The aim is to find the strain along [001] under uniaxial stress at which InCo2Sb (P2_1) has a uniaxial stress of 1.055 GPa, to within 0.200 GPa. Calculations use PBEsol in VASP. Only the settings -1.5, -0.75, +0.75 and +1.5 % can be used.

We start at -0.75 %. The result is -1.054 GPa.

So far the value is too low. We know that more stretching needs more tensile stress. The search therefore moves to +0.75 % and obtains 0.980 GPa. This value is within the tolerance of the target. The search took two runs in total.